**Controlling the band gap of KTiCuN2 (P-4m2) by biaxial strain in the (001) plane**

At what biaxial strain in the (001) plane does the band gap of KTiCuN2 (P-4m2) reach 2.801 eV within 0.006 eV? Runs with PBE0 in VASP 6.6.1 settle this. The crystal structures had been relaxed beforehand with PBEsol. Calculations are available only at -0.5, 0, +0.5 and +1 %, so the answer must be chosen from these settings.

The search begins at 0 % with a value of 2.762 eV. The result lies below the target, but one run cannot tell which way the setting should move. A run at +1 % gives 2.685 eV. A straight line through the two latest results gives about −0.51 % for the target. The nearest available setting, −0.5 %, yields 2.804 eV. This meets the target of 2.801 eV within the tolerance, and no further runs are needed.